Selecting among crystals that contain oxygen by their energies of the first bright exciton

I ask which of 11 crystals that contain oxygen has an energy of the first bright exciton of 5.9 eV, within 0.2 eV, and calculate the energy of the first bright exciton one candidate at a time with HSE06+BSE in VASP. The geometries come from an earlier relaxation with r2SCAN, not from the method used for the properties.

The table gives the refractive index at 589 nm with excitons of every candidate, as obtained in earlier calculations.

| candidate | structure | refractive index at 589 nm, with excitons |
|---|---|---|
| YVO4 | I4_1/amd | 2.07 |
| MgTi2PbO6 | Pmm2 | 2.29 |
| BeO | wurtzite | 1.78 |
| SrMoO4 | I4_1/a | 1.98 |
| TaNbIn2O8 | P2 | 2.27 |
| ZrSiO4 | I4_1/amd | 2.04 |
| TiO2 | Fd-3m | 1.97 |
| ScPO4 | I4_1/amd | 1.94 |
| MgZrTiO5 | Cmc2_1 | 2.15 |
| TiZnO3 | R-3 | 2.42 |
| LiAlO2 | R-3m | 1.79 |

In earlier results for crystals that contain oxygen, candidates with a higher refractive index at 589 nm with excitons mostly showed a lower energy of the first bright exciton. I choose the next candidate accordingly.

The first candidate is BeO, for which I obtain 8.7 eV.

The value lies above the target, so I select YVO4, with a higher refractive index at 589 nm with excitons of 2.07. I find 3.7 eV.

A straight line through the last two results puts the target at a refractive index at 589 nm with excitons of about 1.94. Of the remaining candidates, ScPO4 (1.94) comes closest and gives 5.9 eV.

This crystal is the one sought, as its value is close enough to 5.9 eV to meet the tolerance.